Screening crystals of space group C2/m that contain oxygen for a target minimum direct gap

Which of 14 crystals of space group C2/m that contain oxygen has a minimum direct gap of 1.84 eV, within 0.20 eV? The minimum direct gap is calculated with PBEsol in the unnamed plane-wave code, one candidate at a time. The mean atomic mass of each candidate, known beforehand, is listed below.

\begin{tabular}{lr}
\hline
candidate & mean atomic mass (u) \\
\hline
Ce3TiO8 & 49.7 \\
Bi4PIO4 & 105.8 \\
In2Si2O7 & 36.2 \\
Sr2MgB2O6 & 28.8 \\
Li3Ag5O4 & 52.0 \\
Rb2CuAuO2 & 77.2 \\
Y2ScAu3O6 & 75.8 \\
K2WO4 & 46.6 \\
Sc2Si2O7 & 23.5 \\
AlWO4 & 45.8 \\
HfMoO5 & 50.6 \\
ScGa2Cu3O6 & 39.3 \\
Mg2CdHg3O6 & 71.6 \\
Sr2Sb2S3O2 & 60.8 \\
\hline
\end{tabular}

In earlier results for crystals of space group C2/m that contain oxygen, mean atomic masses and minimum direct gaps mostly move in opposite directions: a higher mean atomic mass, a smaller minimum direct gap. The selection follows this trend.

The calculation for Sr2Sb2S3O2, the first candidate, yields 1.09 eV. The result is below the target. We move to a lower mean atomic mass and take HfMoO5 (50.6 u), which gives 1.93 eV. It meets the target 1.84 eV, and the search ends with this crystal.